# Which of the films with (110) faces that contain oxygen has the wanted minimum direct gap?

Here we search among 9 films with (110) faces that contain oxygen for one with a minimum direct gap of 3.1 eV, within 0.1 eV. Each candidate is calculated in turn with PBEsol in the unnamed code.

The table below gives the mean nearest-neighbour distance for each candidate, as obtained in earlier calculations.

| candidate | crystal structure | film | mean nearest-neighbour distance (Å) |
|---|---|---|---|
| Ca3CdO4(110) | P4/mmm | 11.9 Å | 2.328 |
| ThGeO4(110) | I4_1/amd | 12.8 Å | 1.859 |
| MgTa2O6(110) | Pmn2_1 | 8.9 Å | 1.873 |
| MgO(110) | – | 10 Å, Mg at the surface | 2.051 |
| LaBiTe2O(110) | P4/nmm | 8.5 Å | 2.630 |
| GeO2(110) | rutile | 15.7 Å | 1.860 |
| NbBiO4(110) | Cmc2_1 | 11.3 Å | 1.976 |
| Mg2V2O7(110) | C2/m | 10.1 Å | 1.767 |
| Ca2Ge3O8(110) | C2/m | 5.1 Å | 1.845 |

Within films with (110) faces that contain oxygen, earlier results show the mean nearest-neighbour distances and minimum direct gaps mostly moving in opposite directions, with a larger mean nearest-neighbour distance usually meaning a smaller minimum direct gap. This is what guides our choice.

Starting with NbBiO4(110), we get 2.8 eV.

Since this falls short, the next candidate should have a smaller mean nearest-neighbour distance. We take MgTa2O6(110), with 1.873 Å, and get 3.0 eV.

This crystal meets the target of 3.1 eV within the tolerance, which ends the search after two runs.